**Crystals that contain lanthanum: search for a set band gap**

Calculations with PBE0@PBE in GPAW were made for one candidate after another, to find among 12 crystals that contain lanthanum one with a band gap of 3.9 eV within 0.1 eV. Structural relaxation had been carried out earlier with a different method, PBEsol.

The known values of mean atomic mass for the candidates were:

| candidate | mean atomic mass (u) |
|---|---|
| LaLuMgO4 (I4mm) | 57.45 |
| La2Hf2O7 (Fd-3m) | 67.89 |
| La3YO6 (P3m1) | 60.16 |
| La2S3 (P-3m1) | 74.80 |
| KLaHf2O6 (P4/mmm) | 63.10 |
| LaSb3O9 (C222_1) | 49.86 |
| LaAlO3 (R-3c) | 42.78 |
| LaNbPb2O6 (Pmm2) | 74.22 |
| KLaHf2O6 (Amm2) | 63.10 |
| Ba2LaTaO6 (R-3) | 69.05 |
| KLaTe2 (R-3m) | 108.30 |
| La2PbS4 (I-42d) | 87.61 |

Among crystals that contain lanthanum, a higher mean atomic mass had mostly gone with a smaller band gap in earlier results, and the candidates were chosen accordingly.

1. Calculation began with LaLuMgO4, whose band gap came out at 5.4 eV.
2. The result exceeded the target, and La2S3, whose mean atomic mass was 74.80 u, was chosen for its higher mean atomic mass. It gave 3.9 eV.

With this result, the crystal that had been sought was found after two runs.